Tuning ScN (rock salt) to a chosen bulk modulus by varying the share of Sc replaced by Y

For ScN (rock salt), we look for the share of Sc replaced by Y at which the bulk modulus comes to 160.05 GPa within 3.00 GPa. All runs use PET-MAD-S 1.6 and are done in UPET. Runs can be done at 0, 25, 50, 75 and 100 %, but not at any setting in between or beyond.

At 0 %, the first result is 202.25 GPa.

The first run used the setting at one end of the range, and its value came out too high. That leaves only settings on one side, so the next run uses 25 %. It gives 177.14 GPa.

A linear estimate from the last two runs points to about 42 %. We use 50 %, the nearest setting we can run, and obtain 161.96 GPa.

This lies within the tolerance, and we stop here after three runs.

For reference, here are all the runs in the order they were carried out.

| share replaced (%) | bulk modulus (GPa) |
|---|---|
| 0 | 202.25 |
| 25 | 177.14 |
| 50 | 161.96 |